# Locating a crystal of required formation energy among crystals of space group C2/m

Which of 10 crystals of space group C2/m has a formation energy of -1.09 eV/atom, within 0.08 eV/atom? The formation energy is calculated with PBEsol in Quantum ESPRESSO, one candidate at a time.

Earlier calculations have already determined the volume per atom of each candidate. These values are listed here.

```
candidate     volume per atom (Å³)
MgZnO2                        9.54
LiInO                        16.23
Ti3SiSe8                     20.57
Nb2CoO6                      11.92
Ti2Ta4NbVB8                  11.43
Ca4CoNiO6                    11.92
TaWSi2Ge2                    14.59
Zr7HfC8                      12.66
Al8Sn3C3                     17.29
Y6Sc4GaInN12                 12.90
```

The choice is guided by a trend seen in earlier results for crystals of space group C2/m: where the volume per atom is larger, the formation energy is mostly higher.

We start with MgZnO2, which gives -2.08 eV/atom. The value is too low. Moving to a larger volume per atom, we calculate Y6Sc4GaInN12, whose volume per atom is 12.90 Å³, and obtain -1.54 eV/atom. From a linear estimate, the target corresponds to a volume per atom of roughly 15.70 Å³. We therefore calculate LiInO, whose volume per atom of 16.23 Å³ is nearest to this, and obtain -1.10 eV/atom. With a result this close to -1.09 eV/atom, this crystal is the one looked for, and the search is complete.